Which pressure puts the density of Al2AgSn2Sb (P-6m2) at 6.70 g/cm³, allowing 0.05 g/cm³ either way? Runs with PBE in VASP 6.6.1 provide the answer. Runs were possible at a fixed set of values, namely 0, 1.5, 3 and 6 GPa.

The first run, at 0 GPa, gives 6.25 g/cm³.

The value stands too low at this point. Because pressure raises the density, the right move is clear. The search goes to 1.5 GPa. There it finds 6.42 g/cm³.

Following a straight line through the last two points leads to about 4.0 GPa. The nearest setting on offer is 3 GPa, and it yields 6.56 g/cm³.

That was the right direction, just too short a step. So we push on to 6 GPa. The result is 6.82 g/cm³.

The search stops here with no setting that fits. Neighbouring settings 3 GPa and 6 GPa give results on either side of 6.70 g/cm³. Neither is within the tolerance. Setting 6 GPa comes closest, with 6.82 g/cm³. Linear interpolation puts the target at around 4.6 GPa.